We want to find the pressure at which SnAs (rock salt) has a product of resistivity and mean free path of 8.91 ×10⁻¹⁶ Ω m², allowing a tolerance of 0.02 ×10⁻¹⁶ Ω m². The calculations use PBEsol in the unnamed code. The calculations are restricted to the following settings: 0, 1.5, 3 and 4.5 GPa.

Starting at 0 GPa, we obtain 9.25 ×10⁻¹⁶ Ω m². Since the value from the first run is too high and that run already used the end of the range, every remaining candidate lies on one side. The next candidate, 3 GPa, gives 9.02 ×10⁻¹⁶ Ω m².

A straight line through the last two runs reaches the target at about 4.4 GPa. The nearest available setting is 4.5 GPa, which gives 8.92 ×10⁻¹⁶ Ω m². This is within the tolerance of the target, so the search ends here.

The runs are gathered below in the order they were performed.

```
pressure (GPa)	resistivity × mean free path (×10⁻¹⁶ Ω m²)
0	9.25
3	9.02
4.5	8.92
```